Adjustment of the lattice parameter c of SrPd2As2 (I4/mmm) by pressure

At which pressure does the lattice parameter c of SrPd2As2 (I4/mmm) come to 10.054 Å, to within 0.007 Å? Calculations with LDA in Quantum ESPRESSO are used to answer this. Calculations are available only at the following settings: 0, 2, 4 and 8 GPa.

Starting at 2 GPa, the value obtained is 10.093 Å.

So far the result is too high. It is known that pressure usually shortens the lattice parameters. The search therefore moves to 8 GPa, which yields 9.991 Å.

From the last two runs, a linear estimate puts the target at about 4.3 GPa. Of the settings available, 4 GPa lies closest, and there the result is 10.056 Å.

This is close enough to the target of 10.054 Å to satisfy the tolerance. The search therefore ends, having required three runs.